The question is at which strain along [001] under uniaxial stress the density of states near the Fermi level of LiZnFe2As2 (P4mm) reaches 0.54 states/eV per atom, to within 0.01 states/eV per atom. We answer it by calculation with PBE in GPAW 26.7.0. We should keep in mind that runs can only be made at the following settings: -1, 0, +1 and +2 %.

The first calculation is done at 0 %. It gives 0.58 states/eV per atom. That is too high, and from one run we cannot tell which way to go. So we try +1 % as well, which gives 0.61 states/eV per atom.

If we draw a straight line through the last two points, it meets the target near −1.3 %. We take −1 %, the closest setting we have, and obtain 0.54 states/eV per atom. That lies within the tolerance of the target, so the search ends here.